# Ti3Ta2Nb2N7 (R3m): adjusting pressure to reach a set density

The question was at which pressure the density of Ti3Ta2Nb2N7 (R3m) reaches 9.094 g/cm³, within 0.020 g/cm³. We answered it with PBE calculations in VASP. Calculations could be set up at 0, 3, 6 and 12 GPa and at no other settings.

The first run, at 3 GPa, gave 9.183 g/cm³. Because pressure raises the density and the last result was too high, the next setting followed directly: 0 GPa. Its run gave 9.092 g/cm³. That met the target: 0 GPa, with 9.092 g/cm³, after two runs.